The question is which of 12 crystals of space group P3m1 that contain oxygen reaches a maximum zone-centre phonon frequency without LO shift of 583.2 cm⁻¹ within 10.0 cm⁻¹. Each candidate gets its own SevenNet-l3i5 calculation in SevenNet 0.13.0.

Each candidate is listed with its mean atomic mass, known beforehand.

| candidate | mean atomic mass (u) |
|---|---|
| LuYSc2O6 | 45.0 |
| BeCu3O4 | 33.0 |
| LaScO3 | 46.4 |
| YScTi2O6 | 32.6 |
| Zr2HfPb3O9 | 75.1 |
| LuYBi2O6 | 77.8 |
| Mg4SiGeO8 | 23.3 |
| GaAuSO | 78.7 |
| In2CO | 64.4 |
| YAuSO | 83.5 |
| LaY2AlO6 | 44.0 |
| LaYO3 | 55.2 |

In earlier results for crystals of space group P3m1 that contain oxygen, the mean atomic mass and the maximum zone-centre phonon frequency without LO shift mostly move in opposite directions, with a higher mean atomic mass usually meaning a lower maximum zone-centre phonon frequency without LO shift. This guides my choice.

Starting with GaAuSO, I obtain a maximum zone-centre phonon frequency without LO shift of 334.7 cm⁻¹.

That is too low, so I take a crystal with a lower mean atomic mass: LaY2AlO6, with 44.0 u. It gives 655.1 cm⁻¹.

Drawing a straight line through the two most recent results, the target corresponds to a mean atomic mass of roughly 51.8 u. Of the candidates left, LaYO3 (55.2 u) is nearest, and its result is 474.6 cm⁻¹.

The last two results define a straight line that reaches the target at a mean atomic mass of about 48.5 u. Of the candidates not yet calculated, LaScO3 (46.4 u) is closest, and its result is 559.1 cm⁻¹.

Going by a straight line through the last two results, the target lies near a mean atomic mass of 43.9 u. The closest remaining candidate is LuYSc2O6, at 45.0 u, which gives 587.9 cm⁻¹.

I stopped here, since this crystal fits the target of 583.2 cm⁻¹.